This section determines, by PBE calculations in CP2K 2026.2, the strain along [100] under uniaxial stress that brings the effective hole mass of WO3 (P2_1/c) to 2.10 mₑ with a tolerance of 0.02 mₑ. Calculations can be run only at the following settings: -2.4, -1.6, -0.8 and 0 %.

Starting at 0 % yields 1.60 mₑ. The first run was made at one end of the range of settings, and its value came out too low. Only settings on one side of it therefore remain, so -1.6 % was run next, giving 1.80 mₑ. The last step went the right way but not far enough, so the next run is at -2.4 %, further on. It gives 2.09 mₑ. That lies within tolerance of the target of 2.10 mₑ, and the search stops after three runs.